**Which share of Si replaced by Sn gives Si3Ge3N8 (Pm) the lattice parameter a I want**

To find the share of Si replaced by Sn at which the lattice parameter a of Si3Ge3N8 (Pm) comes to 7.7943 Å, give or take 0.0300 Å, I did a series of PET-OMAD-S runs in UPET. I have 0, 33.3, 66.7 and 100 % to choose from when setting up runs, and nothing in between.

At 33.3 % the result is 7.9755 Å.

The value is above the target. To see which direction lowers it, I ran 0 % next and got 7.8144 Å. This meets the target of 7.7943 Å within the tolerance, and I stopped after two runs.